**The thickness of a hydrogen-capped film with (110) faces at which SiGe (zinc blende) reaches the wanted minimum direct gap**

The minimum direct gap of SiGe (zinc blende) should come to 1.09 eV, within 0.03 eV. I searched for the thickness of a hydrogen-capped film with (110) faces that does this, using PBE in CP2K 2026.2. The calculations can only be done at 5.9, 9.9, 13.9 and 17.8 Å, so those are the values to pick from.

I started at 17.8 Å. That gave 1.01 eV. My first run was at an end of the range. The value came out too low. That leaves settings on one side only, so I moved to 9.9 Å. It gives 1.24 eV. The target sits between what 9.9 Å and 17.8 Å gave. A run at 13.9 Å, between them, gave 1.09 eV. This lies within the tolerance of the target. The search took three runs.

For reference, this is the full list of runs in the order they were done.

```
thickness (Å)  minimum direct gap (eV)
17.8                              1.01
9.9                               1.24
13.9                              1.09
```